Choice of pressure for a target mean nearest-neighbour distance in AlGaB2N4 (R3m)

For AlGaB2N4 (R3m) I look for the pressure that brings the mean nearest-neighbour distance to 1.664 Å within 0.001 Å. The runs are PBEsol calculations done in Quantum ESPRESSO. For this question I am restricted to runs at 0, 3, 6 and 9 GPa.

At 9 GPa the result is 1.649 Å.

With the value too low at this point, I use the fact that pressure usually brings the atoms closer together. Accordingly I run 3 GPa next, which gives 1.659 Å.

On a straight line through the last two runs the target lies at about 0.0 GPa, so I go to 0 GPa, the nearest setting on offer. It gives 1.664 Å.

This result lies close enough to 1.664 Å, and the search ends after three runs.